This section determines the biaxial strain in the (111) plane that gives BeO (zinc blende) an in-plane stress of -9.71 GPa, within 0.90 GPa, from r2SCAN calculations in VASP. The available settings are limited to -1.6, -0.8, +0.8 and +1.6 %.

At +0.8 %, the first calculation yields 4.40 GPa.

The current value is too high. Since more stretching needs more tensile stress, the next run uses -0.8 % and gives -4.73 GPa.

A linear estimate from the last two runs places the target near -1.67 %. We run the closest available setting, -1.6 %, and obtain -9.82 GPa.

This value is within the tolerance, which ends the search.

We summarize all of these runs in the table below, listed in the order in which they ran.

```
strain (%)  in-plane stress (GPa)
0.8                          4.40
-0.8                        -4.73
-1.6                        -9.82
```